Matching a wanted volume per atom for SiGe5Sn2 (Pm) by adjusting the strain along [100] under uniaxial stress

Target: a volume per atom of 25.68 Å³ for SiGe5Sn2 (Pm), give or take 0.03 Å³. The setting to find is the strain along [100] under uniaxial stress. Calculations are done with PET-OMAD-S in UPET. The available settings are 0, +1.5, +3 and +4.5 %. There are no runs at any other setting.

Starting point: 0 %, which gives 25.13 Å³.

We know that stretching a crystal usually gives it more volume. With the current value too low, that points to +1.5 %, and the run there gives 25.31 Å³.

Draw a straight line through the last two points: it hits the target near +4.6 %. We take +4.5 %, the closest setting, and get 25.67 Å³.

That meets the target of 25.68 Å³ within the tolerance, which ends the search.